Which of the crystals that contain sodium has the wanted band gap

This search looks among 13 crystals that contain sodium for a band gap of 5.052 eV, within 0.200 eV, calculating one candidate at a time with PBE in CP2K. PBEsol was used beforehand to relax the crystal structures.

Each candidate's mean atomic mass is known beforehand and shown in the table below.

| candidate | mean atomic mass (u) |
|---|---|
| NaLiTa2O6 (R32) | 48.78 |
| NaAlSi2O6 (C2/c) | 20.21 |
| Cs2NaCoF6 (Fm-3m) | 46.17 |
| Na3ClF2 (C2/m) | 23.74 |
| Na2NbOsO6 (R-3) | 42.51 |
| NaSn2BiO6 (R3) | 56.54 |
| NaLiV2O6 (C2/c) | 22.78 |
| NaYBi (I4/mmm) | 106.96 |
| Na2BrCl (P4/mmm) | 40.33 |
| Na6TeC (P-6m2) | 34.69 |
| NaLiMgGeO4 (C2/m) | 23.86 |
| NaLiBi2O6 (R32) | 54.39 |
| NaLiMo2O4 (C2/m) | 35.73 |

Earlier results for crystals that contain sodium show that those with a higher mean atomic mass mostly have a smaller band gap, and this guides the choice.

The search begins with NaLiMgGeO4, which gives 3.111 eV.

NaAlSi2O6 follows, as its mean atomic mass of 20.21 u is lower and the last result was too low. The result is 5.421 eV.

Since the result is too high, Na3ClF2 is chosen for its higher mean atomic mass (23.74 u). It gives 5.004 eV.

That value lies within the tolerance, and the search among crystals ends here after three runs.